Sought is the strain along [1-100] under uniaxial stress at which BN (P6_3/mmc) has a density of 2.282 g/cm³, within 0.004 g/cm³. Calculations with GFN1-xTB in tblite 0.8.0 are used. The settings available for runs are limited to -3, -1.5, 0, +1.5 and +3 %.

The first run, at 0 %, gives 2.242 g/cm³. It is known that stretching a crystal usually lowers its density. With the current value too low, −3 % was therefore chosen next, and 2.282 g/cm³ was obtained. This result lies within the tolerance of the target value, so no further runs were made.